Goal: find the pressure at which the band gap of AlGaIn2S6 (P-6m2) equals 0.478 eV to within 0.010 eV. Method: PBEsol calculations in VASP 6.6.1. Only the following settings can be used in a run: 0, 1, 2 and 4 GPa.

The first setting tried is 0 GPa, which gives 0.348 eV. The result of the first run, made at the edge of the range of settings, was below the target. This leaves settings on one side only. Of these, 1 GPa is run next, with the result 0.416 eV. A straight line through the last two runs reaches the target at about 1.9 GPa. The nearest available setting is 2 GPa, and it gives 0.479 eV. This meets the target: at 2 GPa, the result is 0.479 eV.